## TaC (rock salt): finding the strain along [111] under uniaxial stress that gives a chosen volume per atom

I looked for the strain along [111] under uniaxial stress at which the volume per atom of TaC (rock salt) hits 11.028 Å³ (tolerance 0.007 Å³), using PET-MAD-S 1.6 in UPET 0.3.1. Runs are only available at -2, -1, 0, +1 and +2 %.

Starting at 0 %: 11.096 Å³.

Since stretching a crystal usually gives it more volume and the value so far is too high, -1 % is the next setting to try. It gives 11.060 Å³.

Drawing a straight line through the last two results gives about -1.9 %. At -2 %, the closest setting, the result is 11.023 Å³.

Close enough to 11.028 Å³, so that ends the search after three runs.

The runs described above, in order:

```json
[
  {"strain (%)": 0, "volume per atom (Å³)": 11.096},
  {"strain (%)": -1, "volume per atom (Å³)": 11.060},
  {"strain (%)": -2, "volume per atom (Å³)": 11.023}
]
```